## Surface energy as a selection criterion for films with (001) faces

The task is to find, among 12 films with (001) faces, one with a surface energy of 1.29 J/m² to within 0.09 J/m². Candidates are calculated one by one with PBE in GPAW. The table below lists the mean nearest-neighbour distance for each candidate, taken from earlier calculations.

| candidate | crystal structure | film | mean nearest-neighbour distance (Å) |
|---|---|---|---|
| MgO(001) | rock salt | 8.5 Å | 2.1174 |
| SrCaGe(001) | Pnma | 9.2 Å | 3.0630 |
| FeB(001) | Pnma | 8.0 Å | 1.9178 |
| GeO2(001) | P4_2/mnm | 8.7 Å | 1.8454 |
| In(001) | fcc | 9.6 Å | 3.3674 |
| Al(001) | fcc | 16.1 Å | 2.8501 |
| HfTi2N3(001) | Immm | 9.3 Å | 2.1086 |
| NiPd2IrGe2(001) | P-4m2 | 6.4 Å | 2.5702 |
| HfSiO4(001) | P2_1/c | 5.0 Å | 1.7820 |
| BaAg2SnS4(001) | I222 | 12.5 Å | 2.5406 |
| BaPtGe(001) | P2_13 | 10.3 Å | 2.6773 |
| TiO2(001) | I4_1/amd | 4.9 Å | 1.9368 |

Earlier results for films with (001) faces show that those with a larger mean nearest-neighbour distance mostly have a lower surface energy. This guides the choice of candidate.

Starting with FeB(001), one obtains 2.74 J/m². With the result above the target, SrCaGe(001) follows, having a mean nearest-neighbour distance of 3.0630 Å, which is larger. Its result is 0.59 J/m². A straight line through the last two results puts the target at a mean nearest-neighbour distance of about 2.6901 Å. Of the candidates left, BaPtGe(001) comes nearest (2.6773 Å), and it gives 0.84 J/m². A linear estimate from the last two results places the target near a mean nearest-neighbour distance of 1.9830 Å. The closest remaining candidate is TiO2(001), at 1.9368 Å, which yields 1.05 J/m². Outcome: no match found. The results gathered, taken together with the rule that steered the search, place the mean nearest-neighbour distance of the wanted crystal between 1.9178 Å and 1.9368 Å. No remaining candidate has a mean nearest-neighbour distance in that interval. Closest result: TiO2(001), with 1.05 J/m².